### Finding a crystal with a chosen volume per atom among crystals of space group I4mm

We search 11 crystals of space group I4mm for a volume per atom of 18.8 Å³, within 0.3 Å³, calculating one candidate at a time with MACE-MPA-0 in MACE 0.3.16. We already know the mean atomic mass of every candidate, so we list it here:

```
candidate,mean atomic mass (u)
Hf3TiCN3,79.67
Sr3HfGeO7,52.16
TiCu2AgW,93.33
Y2Sc2InN5,45.26
Li6PbO5,27.40
CoNiRu,72.90
AlFeMo,59.59
RuWO5,52.13
Ba3Cu4PbTe8,118.39
Ir4SiGe3,126.86
LaNi2SiSn,80.62
```

If we look at earlier results for crystals of space group I4mm, a higher mean atomic mass mostly comes with a larger volume per atom. We choose the next candidate with that in mind.

Our first calculation, for Ba3Cu4PbTe8, gives a volume per atom of 31.4 Å³.

Too high. We move to a lower mean atomic mass and take RuWO5, whose mean atomic mass is 52.13 u. It gives 17.7 Å³.

We take a linear estimate through the last two results: a mean atomic mass of about 57.45 u. The best match left is AlFeMo, at 59.59 u, which gives 13.2 Å³.

Here AlFeMo pulls us away from the target, contrary to what mean atomic mass suggests. So mean atomic mass is not all that matters, and we continue. Since we're below the target, we try LaNi2SiSn, with its higher mean atomic mass of 80.62 u. It gives 18.8 Å³.

That is the one we want, so we stop the search after four runs.